Screening crystals of space group I-42m that contain selenium by electronic permittivity

The search covers 9 crystals of space group I-42m that contain selenium. Target: an electronic permittivity of 5.36, within 0.06. Each candidate is calculated in turn, with PBEsol in VASP 6.6.1.

The table lists the band gap for each candidate. The values come from earlier calculations.

| candidate | band gap (eV) |
|---|---|
| Mg2AlAgSe4 | 1.7 |
| Rb2AlInSe4 | 2.1 |
| BaNa2SiSe4 | 2.2 |
| Mg2AlCuSe4 | 1.4 |
| Mg4TeSe2S | 2.4 |
| MgZn3Se4 | 1.5 |
| LiMg2AlSe4 | 2.7 |
| MgAl2Se4 | 2.0 |
| NaMg2AlSe4 | 2.4 |

The choice is guided by earlier results for crystals of space group I-42m that contain selenium. There, a larger band gap usually means a lower electronic permittivity.

MgAl2Se4 is calculated first. It gives 5.75. The value lies above the target. A candidate with a larger band gap is needed. BaNa2SiSe4, at 2.2 eV, gives 5.12. The linear estimate calls for a band gap near 2.1 eV. The closest remaining candidate is Rb2AlInSe4, with 2.1 eV. The result is 5.34. This crystal fits the requirement. No further candidates are needed.